Which of these 12 films that contain sulfur reaches a surface energy of 0.77 J/m², within 0.05 J/m²? We find out by running r2SCAN in VASP on one candidate after another.

Here is the mean nearest-neighbour distance for each candidate, taken from earlier calculations.

| candidate | crystal structure | film | mean nearest-neighbour distance (Å) |
|---|---|---|---|
| Cd5Te4S(11-20) | R3m | 9.0 Å | 2.705 |
| KLuS2(11-20) | R-3m | 4.0 Å | 2.707 |
| Mg2SeS(100) | Pmmn | 9.4 Å | 2.537 |
| Pd4S(001) | P-42_1c | 11.1 Å | 2.303 |
| NaYS2(11-20) | R-3m | 4.0 Å | 2.608 |
| LaSO(110) | Cmce | 8.1 Å | 2.197 |
| MgZnSeS(11-20) | R3m | 8.0 Å | 2.345 |
| FeS2(100) | Pnnm | 4.4 Å | 2.119 |
| Na4SeS(101) | P4/mmm | 11.5 Å | 2.827 |
| Pb5Se2S3(11-20) | R-3m | 8.5 Å | 2.774 |
| Cd2TeS(11-20) | R3m | 8.7 Å | 2.576 |
| TaTlS3(010) | Pnma | 6.9 Å | 2.411 |

For films that contain sulfur, earlier results suggest a simple rule: a larger mean nearest-neighbour distance mostly means a lower surface energy. We follow it here.

Our first calculation, for Pd4S(001), gives 1.38 J/m². Since the result is above the target, we pick Mg2SeS(100), with a larger mean nearest-neighbour distance of 2.537 Å. Result: 0.95 J/m². Going by a straight line through the last two points, a mean nearest-neighbour distance of about 2.635 Å should hit the target. The nearest candidate left is NaYS2(11-20) (2.608 Å), giving 0.77 J/m². This is the crystal we were looking for, found after three runs.